**Reaching a wanted density in LiAlO2 (P4_12_12): a scan of the biaxial strain in the (001) plane**

Using PBEsol in VASP 6.6.1, we search for the biaxial strain in the (001) plane that gives LiAlO2 (P4_12_12) a density of 2.635 g/cm³, within 0.005 g/cm³. At settings other than -1.6, -0.8, 0, +0.8 and +1.6 %, no runs could be done.

Starting at 0 % gives a value of 2.611 g/cm³. Up to this point the value was too low. It is known that stretching a crystal usually lowers its density, so the search moved to -0.8 % and obtained 2.636 g/cm³. The difference from the target is within the tolerance, and the search was complete after two runs.